# Which biaxial strain in the (0001) plane brings GaBP2 (P3m1) to the set volume per atom

This search looks for the biaxial strain in the (0001) plane that brings the volume per atom of GaBP2 (P3m1) to 15.58 Å³, within 0.04 Å³, using PBEsol in VASP. Runs are possible only at 0, +1, +2 and +3 %.

The first run, at +1 %, gives 15.83 Å³.

Current result too high, and stretching a crystal usually gives it more volume, so the search moves to 0 %. Result: 15.56 Å³.

The search ends with this run, as the result lies within the tolerance.

By interpolation between the runs, the setting for exactly 15.58 Å³ is about +0.07 %.